We want to find the biaxial strain in the (001) plane that brings the density of Ga2InSb3 (Imm2) to 5.45 g/cm³, with a tolerance of 0.01 g/cm³, using PET-MAD-S 1.6 calculations in UPET. We are restricted to the settings -2, -1, 0, +1 and +2 %, and no other runs can be performed.

A first calculation at 0 % yields 5.56 g/cm³. At this stage the value is too high. It is known that stretching a crystal usually lowers its density, and so the setting +1 % should bring the value closer to the target. The run gives 5.50 g/cm³. A straight line through the last two runs reaches the target at about +1.8 %. The nearest available setting is +2 %, and it gives 5.45 g/cm³. The result lies within the tolerance, and the search for 5.45 g/cm³ is complete after three runs.

The following table brings the runs together in the order in which they were made, so the steps of the exercise can be followed at a glance.

```
strain (%),density (g/cm³)
0,5.56
1,5.50
2,5.45
```